Biaxial strain in its plane needed for a target ionisation energy in ZrHfS4 (single layer)

ZrHfS4 (single layer): vary biaxial strain in its plane until the ionisation energy is 6.436 eV (tolerance 0.020 eV). Calculated with PBEsol using VASP. Runs are available only at 0, +1.5, +3 and +6 %.

The first calculation, at 0 %, gives 6.327 eV. Result of the first run is below the target. That run already sat at the limit of the range, so the search can only move one way. +1.5 % gives 6.435 eV. The result is close enough to 6.436 eV. Search ends.